**A search among crystals of space group P4mm for a chosen formation energy**

The question was which of 10 crystals of space group P4mm had a formation energy of -2.0744 eV/atom, within 0.0900 eV/atom. The formation energy was calculated for one candidate at a time with PBE in VASP 6.6.1. The mean nearest-neighbour distance of each candidate was already known from earlier calculations and is listed below.

<table>
<tr><th>candidate</th><th>mean nearest-neighbour distance (Å)</th></tr>
<tr><td>HfSnPb2O6</td><td>2.1625</td></tr>
<tr><td>FeNiPtMo</td><td>2.6033</td></tr>
<tr><td>ZrHfCo6B</td><td>2.2313</td></tr>
<tr><td>FeIrBi2O6</td><td>2.0621</td></tr>
<tr><td>Li2TaNbO6</td><td>1.9419</td></tr>
<tr><td>Zn2SnSbP</td><td>2.7232</td></tr>
<tr><td>MnInNiAg</td><td>2.7165</td></tr>
<tr><td>YCoO3</td><td>1.9507</td></tr>
<tr><td>Al2NiRu</td><td>2.5429</td></tr>
<tr><td>Fe2CoNi2Pt5</td><td>2.6612</td></tr>
</table>

Previous results for crystals of space group P4mm indicated that the mean nearest-neighbour distance and the formation energy mostly rose together, with a larger mean nearest-neighbour distance usually meaning a higher formation energy. This informed the selection.

1. For the first candidate, ZrHfCo6B, the calculation gave a formation energy of -0.3530 eV/atom.
2. The value exceeded the target, and Li2TaNbO6, whose mean nearest-neighbour distance of 1.9419 Å was smaller, was calculated next. It gave -2.6068 eV/atom.
3. A straight line through the last two results gave about 2.0103 Å for the mean nearest-neighbour distance at the target. The candidate left closest to this was FeIrBi2O6, at 2.0621 Å, and it gave -0.8838 eV/atom.
4. The last two results, joined by a straight line, pointed to a mean nearest-neighbour distance of about 1.9790 Å. The nearest remaining candidate, YCoO3 with 1.9507 Å, gave -2.1062 eV/atom.

The search therefore ended with this crystal, which came within the tolerance of the target.